A target minimum direct gap among crystals that contain phosphorus

The question is which of 9 crystals that contain phosphorus has a minimum direct gap of 2.41 eV, within 0.20 eV. We calculate the minimum direct gap one candidate at a time, with HSE06@PBE in GPAW. The crystal structures were relaxed beforehand with r2SCAN. Each candidate's mean atomic mass is known in advance. Here they are.

| candidate | mean atomic mass (u) |
|---|---|
| BPO4 (P3_121) | 18 |
| Mg2P2O7 (C2/m) | 20 |
| ZnSnAsP (Cc) | 72 |
| AlGaIn2P4 (P-4m2) | 56 |
| AlGa2P3 (C2) | 43 |
| SrCaZn4P4 (C2/m) | 51 |
| Al2Ga2AsP3 (Cm) | 45 |
| TaPO5 (C2/c) | 42 |
| Mg2PBr (P-6m2) | 40 |

We are guided by earlier results for crystals that contain phosphorus, in which those with a higher mean atomic mass mostly show a smaller minimum direct gap.

The search begins with ZnSnAsP, whose minimum direct gap turns out to be 1.02 eV. Too low. The next candidate, AlGaIn2P4, has a lower mean atomic mass of 56 u and gives 2.05 eV. Treating the last two results as lying on a straight line, we expect the target near a mean atomic mass of 50 u. We take SrCaZn4P4, whose mean atomic mass of 51 u is closest, and get 1.76 eV. The result for SrCaZn4P4 went against the rule of thumb, away from the target. This shows the mean atomic mass is not the whole story, and the search continues. Since the value is too low, we pick a candidate with a lower mean atomic mass. That is Al2Ga2AsP3, at 45 u, which yields 2.35 eV. This is the crystal we were looking for, and the search ends here.